# Finding a crystal with a set minimum direct gap among crystals of space group Imm2

We have 10 crystals of space group Imm2 and want one with a minimum direct gap of 3.817 eV, allowing 0.100 eV. Calculations with PBEsol in GPAW are made for one candidate at a time. The atomic positions and cell shapes come from an earlier relaxation with PBE.

The table below lists the mean atomic mass of each candidate, which is already known.

```
candidate    mean atomic mass (u)
Ga2InN3                        49
BaHfAl2O6                      47
Sc2GeTe2Se2                    82
AlGa2Sb3                       89
SrHfAl2O6                      42
Al3Ga2As3P2                    51
Ga3AsP2                        58
YNbO4                          41
HfAl2PbO6                      54
Al5Sb2As3                      60
```

Among crystals of space group Imm2, a higher mean atomic mass has mostly gone together with a smaller minimum direct gap in earlier results, and this guides our choice.

The search opens with HfAl2PbO6. Its minimum direct gap is 3.266 eV.

Too low, then, and so the next candidate should have a lower mean atomic mass. We take Ga2InN3 (49 u) and find 0.575 eV.

For Ga2InN3, the result went the wrong way despite the rule of thumb. Clearly the mean atomic mass does not decide everything, and the search goes on. We fall short of the target, so the next candidate is YNbO4, with a lower mean atomic mass of 41 u. Its result is 3.921 eV.

By a straight-line estimate, we want a mean atomic mass of about 41 u. The remaining candidate closest to this is SrHfAl2O6, at 42 u, and it gives 3.996 eV.

Here the rule of thumb fails: the result for SrHfAl2O6 moved away from the target. The mean atomic mass alone does not fix the outcome, and we keep searching. Since we are above the target, we choose a crystal with a higher mean atomic mass. BaHfAl2O6, at 47 u, gives 3.808 eV.

This crystal meets the requirement, which completes the search.